A target band gap among crystals that contain tin

The aim is to find, among 11 crystals that contain tin, a crystal whose band gap is 0.27 eV within 0.06 eV. We calculate one candidate after another, using PBEsol in GPAW with local orbitals. Before these calculations, the structures were relaxed with a different method, r2SCAN. Each candidate comes with a known mean atomic mass, as listed below.

```
candidate,structure,mean atomic mass (u)
GeSn2Te2Se,P3m1,107.4
CsSnIBr2,P4/mmm,107.7
Ti2SiSnO8,Imm2,30.9
Be2SiSnAs4,I-4,58.1
ZrGeSn2Se4S4,C2,70.4
Si3SnSe7S,P1,65.7
CdCu2SnTe4,I-42m,108.6
Si7Sn,I-42m,39.4
In2Cu3Sn,Amm2,89.8
SiGe6Sn4C,Cm,79.2
GeSnP2,I-42d,63.3
```

For crystals that contain tin, earlier results suggest that the band gap is mostly smaller where the mean atomic mass is higher. We let this guide the search.

Starting with ZrGeSn2Se4S4, we get 1.24 eV. That is too high, so next comes a crystal with a higher mean atomic mass: CdCu2SnTe4, whose mean atomic mass is 108.6 u. It gives 0.00 eV. A straight line through the last two results puts the target at a mean atomic mass of about 100.3 u. Of the candidates left, GeSn2Te2Se comes nearest (107.4 u), and it gives 0.38 eV. To bring the result down, we choose CsSnIBr2, whose mean atomic mass is higher at 107.7 u. The calculation gives 0.27 eV. With this result inside the tolerance, the search has found its crystal after four runs.